We want the biaxial strain in the (110) plane at which YAl2InN4 (P-42m) has a volume per atom of 13.810 Å³. A deviation of up to 0.010 Å³ is acceptable. The calculations use PBE in VASP. Runs are available only at 0, +0.5, +1 and +1.5 %.

The starting point is +1.5 %. There the value is 13.905 Å³.

So far the value is too high. We know that stretching a crystal usually gives it more volume. The search therefore moves to +1 %. The result is 13.812 Å³. This meets the target within the tolerance. The search took two runs.